Objective: a maximum zone-centre phonon frequency without LO shift of 412.47 cm⁻¹ ± 10.00 cm⁻¹ among 14 crystals of space group R-3m. Method: PBEsol in Quantum ESPRESSO 7.5, one candidate per run.

Earlier calculations give the following values of bulk modulus for the candidates.

\begin{tabular}{lr}
\hline
candidate & bulk modulus (GPa) \\
\hline
Ca2PCl & 38.93 \\
Ti2AsC & 173.15 \\
RbLaS2 & 40.56 \\
BaCdF4 & 79.13 \\
KLaO2 & 71.60 \\
YTlSe2 & 45.20 \\
InCuO2 & 137.05 \\
KAsS2 & 49.97 \\
InBP2 & 82.05 \\
KTlO2 & 82.71 \\
Ca2AsI & 33.95 \\
Li & 13.63 \\
Ba2NCl & 46.04 \\
NaInF4 & 63.23 \\
\hline
\end{tabular}

Guiding rule, from earlier results for crystals of space group R-3m: the bulk modulus and the maximum zone-centre phonon frequency without LO shift mostly rise together, so a higher bulk modulus points to a higher maximum zone-centre phonon frequency without LO shift.

1. The search begins with InBP2, for which the result is 401.07 cm⁻¹.
2. This is too low, so a crystal with a higher bulk modulus is next: KTlO2, with 82.71 GPa. It gives 416.92 cm⁻¹.

This is the crystal that was looked for, and the search ends.